At which pressure does the minimum direct gap of Al5BN6 (P3m1) reach 4.42 eV, within 0.02 eV? Calculations with PBEsol in VASP answer this. Runs are possible only at the following settings: 0, 2.5, 5, 7.5 and 10 GPa.

A first run at 2.5 GPa yields 4.23 eV. The result lies below the target, and a single run gives no direction. The run at 5 GPa gives 4.33 eV. The last two runs, joined by a straight line, put the target at about 7.3 GPa. The run at 7.5 GPa, nearest available, gives 4.43 eV. The result is within the tolerance, and the search stops.

The following table collects the runs in the sequence in which they were performed.

<table>
<tr><th>pressure (GPa)</th><th>minimum direct gap (eV)</th></tr>
<tr><td>2.5</td><td>4.23</td></tr>
<tr><td>5</td><td>4.33</td></tr>
<tr><td>7.5</td><td>4.43</td></tr>
</table>